The aim is to find the pressure at which the mean nearest-neighbour distance of TiTa2NbRu4 (Cmmm) reaches 2.679 Å, within 0.003 Å. This is determined by calculations with PBE in VASP. The setting can take only the values 0, 4, 8 and 16 GPa, and no others are available for calculation.

Starting at 0 GPa, the calculation gives 2.701 Å.
At this stage the result was too high. It is known that pressure usually brings the atoms closer together. Accordingly, the search moved to 8 GPa, where the calculated value was 2.673 Å.
The target is enclosed by the runs at 0 GPa and 8 GPa. The setting 4 GPa lies between them and gives 2.686 Å.
The target value, 2.679 Å, falls between the results for 4 GPa and 8 GPa, which are neighbouring settings. Neither result lies within the tolerance, and the search therefore found no suitable setting. The setting 8 GPa comes closest, with 2.673 Å, and a linear estimate places the target near 6.2 GPa.